The task: find one of 13 crystals that contain vanadium whose formation energy is −1.73 eV/atom, within 0.10 eV/atom. We calculate candidates one by one with PBEsol in VASP.

For all candidates the mean atomic mass is known in advance. Here it is:

| candidate | mean atomic mass (u) |
|---|---|
| La2VFeS6 (Fm-3m) | 57.70 |
| HfV3O8 (Cm) | 38.28 |
| VFeGe (P-62m) | 59.81 |
| Cs3V2CrF12 (Amm2) | 43.37 |
| V2Cu3Ir3 (P-4m2) | 108.65 |
| Hf2V2WC5 (R-3m) | 70.28 |
| HfTi2VO8 (P-4m2) | 37.76 |
| Li2VMn3O8 (R-3m) | 25.54 |
| SrEuVO4 (I4mm) | 50.65 |
| NbVSi2 (Pmmm) | 50.00 |
| V2AgHO6 (R3) | 30.68 |
| Ti2NbVN4 (R3m) | 36.95 |
| VCrB2 (Amm2) | 31.14 |

Earlier data on crystals that contain vanadium show a trend. Those with a higher mean atomic mass mostly also have a higher formation energy. We let this trend guide the search. We start with Li2VMn3O8. The result is −2.05 eV/atom. We need a higher value, so we move to a higher mean atomic mass. VCrB2 has 31.14 u and gives −0.74 eV/atom. The last two results give a linear estimate: a mean atomic mass of about 26.91 u. We take V2AgHO6, at 30.68 u, as the nearest remaining candidate. It gives −1.69 eV/atom. This crystal meets the target. No further calculation is needed.